At which biaxial strain in the (100) plane does the density of Sr3ZrHfTiO9 (Amm2) come to 6.031 g/cm³, within 0.010 g/cm³? This is answered with calculations in UPET 0.3.1, using PET-OMAD-S. Calculations are available only at -1.5, -0.75, 0, +0.75 and +1.5 %.

The search starts at 0 %. The result is 6.066 g/cm³. At this point the value is too high. The relevant fact is that stretching a crystal usually lowers its density. This points to +1.5 % as the next setting. The run gives 5.942 g/cm³. The last two runs define a straight line. That line meets the target at about +0.42 %. The next run is at the nearest available setting, +0.75 %, and gives 6.003 g/cm³. The settings 0 % and +0.75 % are neighbours. The target of 6.031 g/cm³ lies between their results. Neither result is within the tolerance. The closer one comes from +0.75 %, with 6.003 g/cm³. A straight line between the two results reaches the target at about +0.42 %.